## A survey of crystals of space group Fddd in search of a wanted band gap

Suppose we need a crystal with a band gap of 5.4 eV, within 0.2 eV, from a set of 13 crystals of space group Fddd. Calculations with PBEsol in GPAW 26.7.0 are done for one candidate after another. The following table gives the known mean atomic mass for every candidate.

| candidate | mean atomic mass (u) |
|---|---|
| Cs2LiVS4 | 56.5 |
| Na2Pd3Se4 | 75.7 |
| TiSi2 | 34.7 |
| K2LiVS4 | 33.0 |
| CO2 | 14.7 |
| Al2Co | 37.6 |
| NbCd2 | 105.9 |
| HfGe2 | 107.9 |
| VSn2 | 96.1 |
| Na2SO4 | 20.3 |
| Rb2Pd3Se4 | 89.6 |
| K2Pd3Se4 | 79.3 |
| Cs2Pd3Se4 | 100.1 |

For crystals of space group Fddd, a higher mean atomic mass mostly goes with a smaller band gap, as earlier results show. We use this to choose among the candidates. The first candidate is Al2Co, and its band gap comes out as 0.0 eV. That falls short, so a crystal with a lower mean atomic mass is next. For CO2, with a mean atomic mass of 14.7 u, we find 5.4 eV. The result agrees with 5.4 eV within the tolerance, so this is the crystal that was sought.